For SrB6 (Pm-3m), the question is which strain along [110] under uniaxial stress gives a mean nearest-neighbour distance of 1.887 Å within 0.001 Å. It is answered with r2SCAN+D3(BJ) calculations, run in GPAW 26.7.0. Runs are possible at -2.25, -1.5, -0.75 and 0 %, and not at any setting in between.

The first run, at 0 %, gives 1.893 Å. Here the value is too high, and stretching a crystal usually moves its atoms apart. This points to -0.75 % as the next setting, which yields 1.887 Å. This is within the tolerance of the target, so the search ends after two runs.